The task is to determine at which share of Ca replaced by Pb the density of CaF2 (fluorite) comes to 5.999 g/cm³ within 0.200 g/cm³. Each run is a PBEsol calculation in SIESTA. In this exercise the calculations can be carried out only at the settings 0, 25, 50, 75 and 100 %, so the answer must be chosen from among these values.

We begin at 100 % and obtain 7.895 g/cm³. The first run sat at the very edge of the available settings, and its value came out too high. That leaves only one direction in which to move, so the next run uses 50 %. The result is 5.867 g/cm³. That is close enough to 5.999 g/cm³ to meet the tolerance, and the search is therefore finished. Interpolation between the calculated points puts the setting for exactly 5.999 g/cm³ at roughly 53.3 %.